Among 9 crystals of space group P4/mmm, one with an elastic constant C44 of 87 GPa, within 3 GPa, was sought. The elastic constant C44 was calculated for one candidate at a time with LAMMPS 22 Jul 2025 at the EAM level. The volume per atom of each candidate is known from earlier calculations and is listed below.

| candidate | volume per atom (Å³) |
|---|---|
| FeCo2Pt | 11.871 |
| FeNi5Pt2 | 11.509 |
| CoNi6Pt | 11.171 |
| ZrTiCu2 | 15.339 |
| Al5Co | 15.658 |
| Cu2AgPt | 13.662 |
| FeNi6Pd | 11.543 |
| Ta2Al5Cu | 16.092 |
| Fe6Pd5Pt | 13.262 |

Among crystals of space group P4/mmm, a larger volume per atom has mostly been found together with a lower elastic constant C44 in earlier results. The choice of the next candidate is guided by this.

For Cu2AgPt, calculated first, the result was 64 GPa. A result below the target was obtained, so FeCo2Pt was selected, having a smaller volume per atom of 11.871 Å³. The calculation gave 88 GPa. The target of 87 GPa is thus met within the tolerance, and the search is concluded after two runs.